The question is which pressure brings the volume per atom of SiSn (I-4m2) to 19.627 Å³, within 0.070 Å³. Calculations with LDA in SIESTA answer it. The set of possible settings is limited to 0, 2, 4 and 6 GPa.

The search starts at 0 GPa. The result is 21.030 Å³. The value so far is too high. It is known that pressure lowers the volume per atom. This points to 2 GPa. The run there gave 20.490 Å³.

A straight line through the last two results points to roughly 5.2 GPa. The next run uses 6 GPa, the nearest setting. It yields 19.601 Å³. The result lies within the tolerance. No further runs are needed.